**Finding the biaxial strain in the (0001) plane at which BaLiAs (P-6m2) reaches a target strain normal to the plane**

The aim is the biaxial strain in the (0001) plane at which BaLiAs (P-6m2) has a strain normal to the plane of 1.10 %, to within 0.10 %. Calculations use SevenNet-l3i5 in SevenNet 0.13.0. Only the settings -2.4, -1.2, +1.2 and +2.4 % are available for calculation, and no values in between can be run.

A first run at -1.2 % yields 0.52 %. It is known that a crystal that is stretched in a plane usually gets thinner across it. Because the current value is too low, the next run used -2.4 % and obtained 1.08 %. Since the result is within the tolerance, the search ends.